To find the strain along [110] under uniaxial stress at which Ba2TiSnO6 (P4mm) had a band gap of 2.519 eV, within 0.010 eV, a series of PBEsol calculations was run in VASP. The calculations were restricted to the settings -1.5, 0, +1.5 and +3 %, and no other values were accessible.

The search began at 0 %, which gave 2.448 eV. The value lay below the target, but one run did not indicate the direction of change. A second run at +3 % gave 2.315 eV. A linear estimate from the last two runs put the target at about −1.6 %, so the next run was made at the nearest available setting, −1.5 %. It gave 2.515 eV. The search was therefore finished, having reached 2.519 eV within the tolerance.